Target: a volume per atom of 19.493 Å³, within 0.700 Å³. Candidates: 10 crystals of space group P-3m1. Each is calculated in turn with rev-vdW-DF2 in Quantum ESPRESSO 7.5.

The mean atomic mass is known for all candidates and is given here.

| candidate | mean atomic mass (u) |
|---|---|
| Zr3Te2Se4 | 93.9 |
| TiTeSe | 84.8 |
| HC | 6.5 |
| AlB2N3 | 15.1 |
| BiS | 120.5 |
| GaCBr | 53.9 |
| LiAuB2C2 | 41.6 |
| GeSb4Te7 | 121.1 |
| Mo2TeS3 | 69.3 |
| Ga2Cd2O5 | 49.4 |

Earlier results for crystals of space group P-3m1 show that a higher mean atomic mass mostly goes with a larger volume per atom. This guides the choice.

LiAuB2C2 is calculated first. It gives 10.421 Å³. The result is below the target. TiTeSe has a higher mean atomic mass (84.8 u) and is tried next. It gives 24.395 Å³. Linear estimate: a mean atomic mass of about 69.6 u. Nearest remaining candidate: Mo2TeS3, with 69.3 u. Result: 19.689 Å³. This crystal meets the target. Done.